This memo records a search for the biaxial strain in the (010) plane at which Zn4Cd2SnPbTe8 (Pm) reaches a minimum direct gap of 1.448 eV, give or take 0.008 eV. All runs use revTPSS in VASP 6.6.1. The crystal structures were relaxed beforehand with r2SCAN. Only the following settings can be run: -2.4, -1.2, 0, +1.2 and +2.4 %.

A first calculation at 0 % yields 1.359 eV. The value is below the target. With only one point I cannot tell which way to move, so I ran a second calculation at −1.2 %, which gives 1.322 eV. The straight line through the last two results meets the target at about +2.9 %. At +2.4 %, the closest setting, the result is 1.449 eV. The result is within tolerance of the target, so no further runs are needed. Total: three runs.